**Biaxial strain in the (0001) plane as a control on the density of GaInSbP (R3m)**

Using PBEsol in the unnamed code, we look for the biaxial strain in the (0001) plane that brings the density of GaInSbP (R3m) to 5.22 g/cm³, allowing a tolerance of 0.01 g/cm³. No settings other than -1.5, -1, -0.5 and 0 % were considered in the runs.

Starting at 0 %, the result is 5.19 g/cm³. The current value is too low, and the physics offers a clear guide here: stretching a crystal usually lowers its density. Following this, the search turns to −1 %, where the value is 5.26 g/cm³.

A linear estimate from the last two results places the target near −0.43 %. We therefore run at −0.5 %, the closest available setting, and obtain 5.23 g/cm³. That result is close enough to the target, so no further runs are needed. In total the search took three runs.